The pressure that gives V2O5 (Pmmn) a chosen lattice parameter b

The target is a lattice parameter b of 11.5540 Å for V2O5 (Pmmn), within 0.0008 Å. The setting to vary is pressure. Each run uses r2SCAN+D3(BJ)-ATM in the unnamed code. The settings at which a calculation may be performed are restricted to 0, 0.5, 1 and 2 GPa.

Start at 0 GPa. The result is 11.5376 Å. The first run used a setting at one end of the range. Its result was too low. Only settings on one side remain. The next run uses 0.5 GPa. It gives 11.5447 Å. Draw a straight line through the last two results. It meets the target near 1.15 GPa. The closest setting is 1 GPa, which gives 11.5492 Å. A linear estimate from the last two runs points to about 1.53 GPa. The run at 2 GPa is the nearest possible. Its value is 11.5538 Å. This is within the tolerance. The search ends here.